For TiO2 (P4_2/mnm), the volume per atom depends on the biaxial strain in the (001) plane. We look for the setting that gives 9.96 Å³, within 0.02 Å³, using PBEsol in VASP. The available settings are limited to -3, -2, -1 and 0 %. Other settings cannot be computed.

We start at −1 %. The result is 10.21 Å³. Here the result is too high. Since stretching a crystal usually gives it more volume, we can tell where to look rather than guess. The next run uses −3 %, and it yields 9.96 Å³. We are now within the tolerance, and the search is complete.